Search over biaxial strain in the (0001) plane for a target density of In2Te3 (R-3m)

The question addressed was at what biaxial strain in the (0001) plane the density of In2Te3 (R-3m) would be 6.743 g/cm³, with a tolerance of 0.010 g/cm³. It was answered by a series of PBE+D3(BJ) calculations in GPAW. No settings other than -1.2, 0, +1.2 and +2.4 % could be used for the runs.

A first calculation was carried out at 0 % and gave 6.849 g/cm³. The current value was too high, and because stretching a crystal usually lowers its density, the search turned to the side this implied. At +2.4 % the result was 6.706 g/cm³. As the target was between the results obtained at 0 % and +2.4 %, the setting +1.2 % was tried next, giving 6.774 g/cm³. The search ended without a setting inside the tolerance. Results at the adjacent settings +1.2 % and +2.4 % bracketed the target of 6.743 g/cm³, with +1.2 % the closer at 6.774 g/cm³. Interpolating linearly, the target would have been reached at roughly +1.7 %.